# Screening crystals of space group R-3c that contain oxygen for a target mean nearest-neighbour distance

Problem: which of 10 crystals of space group R-3c that contain oxygen has a mean nearest-neighbour distance of 2.043 Å, within 0.010 Å? The mean nearest-neighbour distance is calculated for one candidate at a time with LDA in VASP.

The mean atomic mass of each candidate is already known and listed below.

| candidate | mean atomic mass (u) |
|---|---|
| Ba3NaSbO6 | 59.34 |
| LaYO3 | 55.16 |
| Ga2O3 | 37.49 |
| LaAlO3 | 42.78 |
| Sr3Te2O9 | 47.29 |
| YAlO3 | 32.78 |
| YCoO3 | 39.17 |
| TaCuO3 | 58.50 |
| V2O3 | 29.98 |
| Ba3W2O9 | 65.98 |

For crystals of space group R-3c that contain oxygen, a higher mean atomic mass mostly goes with a larger mean nearest-neighbour distance, as earlier results show. We use this to choose.

To start, we take YCoO3, which gives 1.942 Å. To bring the value up, the next candidate has a higher mean atomic mass: Sr3Te2O9 (47.29 u). It returns 2.075 Å. By a straight line through the two latest results, the target lies near a mean atomic mass of 45.34 u. Trying LaAlO3 (42.78 u) gives 2.002 Å. After three runs, the search stops. Given the results and the guiding rule, the wanted crystal should have a mean atomic mass between 42.78 u and 47.29 u, yet no candidate still untried lies in that range. Of all the crystals computed, Sr3Te2O9 came closest, with 2.075 Å.